The aim is to find, by calculation with PBE+D3(BJ) in GPAW 26.7.0, the biaxial strain in the (0001) plane for which the band gap of WSeS (P-6m2) equals 0.87 eV within 0.02 eV. Calculations are available at -1, 0, +1 and +2 % and at no other settings.

A first calculation is made at 0 % and returns 0.84 eV. Too low as it stands, the result leaves open which direction to take, so a second calculation follows at +2 %. It yields 0.44 eV.

The last step went the wrong way, so the next run is placed on the other side, at -1 %. It gives 0.88 eV. That is close enough to the target of 0.87 eV, so no further run is needed. Exactly 0.87 eV would, by interpolation, correspond to roughly -0.75 %.